## Searching among crystals of space group I4/mmm for a prescribed transverse speed of sound

To identify, among 8 crystals of space group I4/mmm, a crystal with a transverse speed of sound of 1.4 km/s to within 0.1 km/s, PET-OMAD-S calculations in UPET are carried out for one candidate after another.

For each candidate the mean nearest-neighbour distance has been computed before, and the results are set out here.

| candidate | mean nearest-neighbour distance (Å) |
|---|---|
| WGe2 | 2.6750 |
| Te5Se3 | 2.9690 |
| ZnPb3Se2S2 | 2.7442 |
| Y2InN3 | 2.3500 |
| Nb4CN2 | 2.1469 |
| Au3Pt5 | 2.7955 |
| NbPd3 | 2.7435 |
| Sc2AlN3 | 2.0944 |

Among crystals of space group I4/mmm, a larger mean nearest-neighbour distance has generally gone together with a lower transverse speed of sound in earlier results. The search makes use of this.

1. The calculation for Nb4CN2, the first candidate, yields 3.8 km/s.
2. The next candidate, WGe2, has a larger mean nearest-neighbour distance, namely 2.6750 Å, since the last result was too high. Its value is 3.4 km/s.
3. Being too high, the result points towards a larger mean nearest-neighbour distance. The choice falls on Te5Se3 (2.9690 Å), which gives 1.5 km/s.

As the value lies within the tolerance of the target, this crystal is the one sought, found after three runs.